## Choosing the biaxial strain in the (10-10) plane that gives Li4ZnIn2Co (R3m) a target volume per atom

The volume per atom of Li4ZnIn2Co (R3m) is to be brought to 15.176 Å³, within 0.030 Å³, by choosing the biaxial strain in the (10-10) plane. Calculations use WC in SIESTA 5.4.2. Only the settings -1.6, -0.8, 0, +0.8 and +1.6 % are available for calculation.

Run 1 is at 0 % and gives 15.320 Å³. The last result was too high. The relevant physical fact is that stretching a crystal usually gives it more volume. Accordingly, -1.6 % was chosen next. This run gave 14.996 Å³.

Drawing a straight line through the last two runs gives about -0.71 %. At -0.8 %, the nearest available setting, the result is 15.165 Å³. The target is met within the tolerance. The search ends with this run.